In this exercise we ask at which share of S replaced by Se the lattice parameter b of Li2GeS3 (Cc) reaches 12.06 Å, within 0.06 Å. We answer the question with PET-MAD-S 1.6 calculations in UPET 0.3.1. The set of possible settings is fixed: runs can be made at 0, 33.3, 66.7, 83.3 and 100 %, but not at any other value.

At 66.7 %, where we start, the calculation gives 12.47 Å. Because the result is too high and a single run says nothing about the direction, we add a run at 83.3 %. The result is 12.48 Å. This step took us the wrong way. On the other side, at 0 %, the calculation gives 11.89 Å. A linear estimate from the last two runs puts the target at roughly 24 %. The nearest setting available is 33.3 %, which gives 12.20 Å. At this point the search stops without success: the settings 0 % and 33.3 % are adjacent, their results bracket the target of 12.06 Å, and both lie outside the tolerance. The nearest result belongs to 33.3 % and is 12.20 Å. A straight line through the two points crosses the target near 18 %.